## Crystals of space group P3m1: selection of a crystal with a given density

Among 11 crystals of space group P3m1, a crystal with a density of 6.63 g/cm³ ± 0.10 g/cm³ is sought. Candidates are calculated one after another using SevenNet at the SevenNet-l3i5 level. The mean atomic mass of each candidate is already known and is listed below.

| candidate | mean atomic mass (u) |
|---|---|
| Si7Ge4SnC4 | 40.9 |
| HgPbSe2 | 141.4 |
| HfTiTaN3 | 74.9 |
| Hg4TeSe3 | 145.9 |
| Zn2CdHg3Se6 | 109.9 |
| AlGa5N6 | 38.3 |
| MgZnCdTe3 | 97.5 |
| AlGa3Sb3As | 84.5 |
| Mg6TeS5 | 36.1 |
| AlGa3Sb3N | 76.9 |
| AlGa3Sb3P | 79.1 |

For crystals of space group P3m1, earlier results indicate that the density is mostly higher where the mean atomic mass is higher. The candidates are chosen on this basis.

A first calculation for MgZnCdTe3 gave a density of 4.84 g/cm³.

Being below the target, the result points to a higher mean atomic mass. For HgPbSe2 (mean atomic mass 141.4 u), the calculation gave 6.63 g/cm³.

This is within the tolerance of the target, so this crystal is the one sought, and the search was ended after two runs.